**Matching a chosen effective electron mass within a set of crystals that contain oxygen**

Goal of this workflow: among 11 crystals that contain oxygen, find one whose effective electron mass is within 0.060 mₑ of 0.497 mₑ. The candidates are calculated one at a time in VASP at the r2SCAN+D4 level. Each candidate's band gap is known from previous calculations and is listed below.

```
candidate           band gap (eV)
K3NaTe2O6 (P-3)              3.93
BaLaAgTeO6 (F-43m)           0.78
H4C4NO (C2/c)                2.65
Ag3AsO3 (R3c)                2.10
AgBO2 (I-42d)                1.70
BaMg3O4 (Pm-3m)              0.81
Li5BiO (F-43m)               0.52
InSb2BrO4 (P4/mmm)           1.23
AgNO2 (Imm2)                 1.34
SiO2 (P3_221)                6.66
MgO (rock salt)              5.80
```

Among crystals that contain oxygen, a larger band gap has mostly gone with a larger effective electron mass in earlier results, and the search uses this to choose candidates.

1. We start with MgO, which gives 0.369 mₑ.
2. The result is below the target. Next is SiO2, whose band gap is larger at 6.66 eV, and it comes out at 0.492 mₑ.

The result lies within the tolerance, which makes this crystal the answer.